**PbTiO3 (P4mm): the biaxial strain in the (001) plane that gives a chosen mean nearest-neighbour distance**

The mean nearest-neighbour distance of PbTiO3 (P4mm) is to be brought to 1.972 Å, within 0.001 Å, by choosing the biaxial strain in the (001) plane. The calculations use VASP 6.6.1 with PBEsol. Calculations can be done at -3.6, -2.4, -1.2 and 0 % and at no other setting.

The first run, at 0 %, gives 1.998 Å. It is known that stretching a crystal usually moves its atoms apart. With the current value too high, the search continues at -1.2 %, which yields 1.986 Å. By a linear estimate from the last two runs, the target lies at about -2.6 %. The next run is at -2.4 %, the nearest available setting, and gives 1.978 Å. A straight line through the last two runs reaches the target at about -3.3 %. The nearest setting available is -3.6 %, which gives 1.973 Å. With 1.973 Å at -3.6 %, the target of 1.972 Å is met after four runs.